## Adjusting the biaxial strain in the (100) plane to set the maximum zone-centre phonon frequency without LO shift of HfSeS (P2/m)

We sought the biaxial strain in the (100) plane at which the maximum zone-centre phonon frequency without LO shift of HfSeS (P2/m) reaches 311.60 cm⁻¹, within 0.40 cm⁻¹, using PET-OMat-S+D3(BJ) calculations in UPET. Runs can be carried out only at 0, +0.75, +1.5 and +2.25 %, with no intermediate settings.

The search starts at +2.25 % with a result of 304.88 cm⁻¹. With the first run placed at one end of the range of settings and its result too low, all remaining candidates lie on a single side. Among them, +1.5 % comes next, and it gives 307.69 cm⁻¹. A straight line through the last two runs reaches the target at about +0.46 %. The nearest available setting is +0.75 %, which gives 311.54 cm⁻¹. The target is met at +0.75 %, where we obtain 311.54 cm⁻¹, after a total of three runs.